The task was to find which of 11 crystals that contain arsenic had a minimum direct gap of 1.7 eV, within 0.1 eV. The minimum direct gap was calculated with AM05 in VASP for one candidate at a time. For the geometry, structures that had previously been relaxed with PBEsol were used.

The table below gives the mean atomic mass of every candidate, which was known before the search.

| candidate | mean atomic mass (u) |
|---|---|
| Ga3As2P (P3m1) | 65.00 |
| B3AsN2 (I-4m2) | 22.56 |
| Ga3AlAs4 (P3m1) | 66.98 |
| YAlGa2As4 (Pm) | 69.38 |
| Al2AsP (P3m1) | 39.96 |
| AlIn4As3P2 (I-4m2) | 77.30 |
| AlAsN2O (Cc) | 29.18 |
| GaAs (wurtzite) | 72.32 |
| Ga4InAs2P3 (R3m) | 63.65 |
| AlAs (wurtzite) | 50.95 |
| AlGa2In3As6 (C2) | 80.03 |

The choice was guided by earlier results for crystals that contain arsenic, in which a higher mean atomic mass was mostly found together with a smaller minimum direct gap.

I started with AlAsN2O, which gave 3.3 eV.

The value was too high. The next candidate therefore had a higher mean atomic mass: Ga4InAs2P3, with 63.65 u, which gave 0.8 eV.

A linear estimate based on the last two results gave a mean atomic mass of about 51.24 u. The closest remaining candidate, AlAs at 50.95 u, gave 1.7 eV.

This was the crystal that was being looked for, so the search ended.